Density of WC (P-6m2) as a function of pressure

Target: a density of 16.39 g/cm³ for WC (P-6m2), within 0.06 g/cm³. Variable: pressure. Method: PBEsol in the unnamed plane-wave code. Runs can be made only at -2, -1, 0, 0.9, 2.1, 4.5, 9, 15, 22.5 and 30 GPa. Settings in between cannot be run.

At 0 GPa, the first run gives 15.81 g/cm³. Because pressure raises the density and the current value is too low, the next setting to try is 9 GPa. This yields 16.15 g/cm³. A straight line through the last two runs reaches the target at about 15.35 GPa. The nearest available setting is 15 GPa. It gives 16.36 g/cm³. That meets the tolerance, and the search stops after three runs.

The table lists all runs described above, in the order they were made.

```
pressure (GPa)  density (g/cm³)
0                         15.81
9                         16.15
15                        16.36
```